# ZrHfSiGeO8 (I-4): finding the right strain along [100] under uniaxial stress for a target band gap

We want the band gap of ZrHfSiGeO8 (I-4) at 3.95 eV, within 0.01 eV, and need the strain along [100] under uniaxial stress that gets us there. Method: PBE, program: SIESTA 5.4.2. The available settings are limited to 0, +0.75, +1.5 and +2.25 %, and the answer must be sought among these.

The first run, at +0.75 %, gives 3.91 eV. That is too low, and one run doesn't show which way to go, so we tried +1.5 % next. It gives 3.86 eV. A straight line through the last two runs hits the target at about +0.15 %. The nearest available setting is 0 %, which gives 3.96 eV. That is within the tolerance, so the search stops here after three runs.